Finding the share of In replaced by Sc that gives InCuO2 (R-3m) a chosen shear modulus

This record follows a search for the share of In replaced by Sc that brings the shear modulus of InCuO2 (R-3m) to 42.1 GPa, within 0.4 GPa. All runs used HSE06 in the unnamed code. Results can be looked up for the settings 0, 33.3, 66.7 and 100 %, but not for any intermediate setting.

The first run, at 66.7 %, gives 45.0 GPa. The result is above the target. A single run does not tell us the direction, so a second one follows at 33.3 %, giving 42.1 GPa. This is within the tolerance, so the search stops here.